Task: which of 16 crystals that contain silicon has a Debye temperature of 828.5 K, within 20.0 K? We calculate the Debye temperature with r2SCAN in VASP 6.6.1, one candidate at a time.

Earlier calculations give the mean nearest-neighbour distance of each candidate. The table lists them.

| candidate | structure | mean nearest-neighbour distance (Å) |
|---|---|---|
| ZrSi2 | Cmcm | 2.57 |
| NiSi | P4/mmm | 2.45 |
| CdSiAsP | I2_12_12_1 | 2.37 |
| CdSiAs2 | I-42d | 2.44 |
| CoSi | C2/m | 2.31 |
| SiCO4 | F-43m | 1.40 |
| ZrCo2Si2 | I4/mmm | 2.36 |
| Si7C | I-42m | 2.10 |
| Be2SiSnSb2As2 | P1 | 2.38 |
| Au2HgSiTe4 | I-42m | 2.64 |
| NbSi2 | P6_422 | 2.57 |
| Si5C | P3m1 | 2.13 |
| ZrMoSi | Pnma | 2.60 |
| ZrNiSi | Pnma | 2.47 |
| CaSi2 | P4_132 | 2.61 |
| SnSiO3 | cubic perovskite | 1.99 |

This rule holds for crystals that contain silicon in earlier results: if the mean nearest-neighbour distance is larger, the Debye temperature is mostly lower. It guides the search. For Si5C, the first candidate, the Debye temperature is 694.8 K. The result is too low, so we go to a smaller mean nearest-neighbour distance. The next candidate is SnSiO3 (mean nearest-neighbour distance 1.99 Å). We get 691.8 K. With SnSiO3, we are further from the target than before. The rule of thumb is not exact, and the mean nearest-neighbour distance is not the whole story. We continue. Because the result is too low, we move to a smaller mean nearest-neighbour distance and choose SiCO4 (1.40 Å). Its result is 838.8 K. This is the crystal we were looking for.